At which shear strain between [11-20] and [0001] does the mean nearest-neighbour distance of Hf3Co3Si2Ge (P-6) reach 2.477 Å within 0.002 Å? Determined by calculations with PBEsol in VASP. Of all settings, only 0, +2.25, +4.5 and +6.75 % can be used for runs.

Run 1 at 0 %: 2.489 Å.

+4.5 % is tried next, as the first run, made at the outermost setting, came out too high and left settings on one side only. Result: 2.468 Å.

A straight line through the last two runs reaches the target at about +2.6 %. The nearest available setting, +2.25 %, gives 2.478 Å.

That matches 2.477 Å within tolerance, and the search stops here, after three runs.